## Setting the electron affinity of SiGe (zinc blende) by adjusting the thickness of a hydrogen-capped film with (110) faces

Problem: at which thickness of a hydrogen-capped film with (110) faces does the electron affinity of SiGe (zinc blende) reach 3.673 eV, within 0.030 eV? I answer this with PBEsol calculations in VASP. I did not relax the structures again, as this had been done beforehand with r2SCAN. Runs are only possible at 4, 9.9, 15.9 and 21.8 Å.

A first run at 4 Å yields 2.862 eV. Starting from the extreme setting gave a value that is too low, so I move inward to 9.9 Å. The result is 3.473 eV. The direction was right, the step too small, so I try 21.8 Å further on, which gives 3.676 eV. The result lies within the tolerance, and I end the search.